# Screening crystals of space group Imm2 that contain phosphorus for a target Young's modulus

Among 13 crystals of space group Imm2 that contain phosphorus, we seek one with a Young's modulus of 59 GPa ± 3 GPa, computing candidates in turn with PET-OMat-S using UPET. Earlier calculations give the formation energy of each candidate:

| candidate | formation energy (eV/atom) |
|---|---|
| B7As2P3N2 | -0.1031 |
| Al2GaP2N | -0.5133 |
| Al2InAsP2 | -0.4554 |
| Al3AsPN | -0.5903 |
| Al2GaIn2P5 | -0.4197 |
| AlIn4P5 | -0.3060 |
| AlIn2SbP2 | -0.2184 |
| In5As3P2 | -0.2287 |
| Ga2SbAsP2 | -0.0853 |
| Al5As2P3 | -0.5653 |
| Ga3SbAsP | -0.2514 |
| GaIn4Bi2P3 | -0.0745 |
| Ga3AsP2 | -0.3867 |

Among crystals of space group Imm2 that contain phosphorus, a higher formation energy has mostly gone with a lower Young's modulus in earlier results, and this guides the search.

For GaIn4Bi2P3, the first candidate, the Young's modulus is 48 GPa.

The value is too low. B7As2P3N2, with a lower formation energy (-0.1031 eV/atom), gives 292 GPa.

This is too high, so a crystal with a higher formation energy follows: Ga2SbAsP2 (-0.0853 eV/atom), giving 60 GPa.

This is the crystal sought, found after three runs.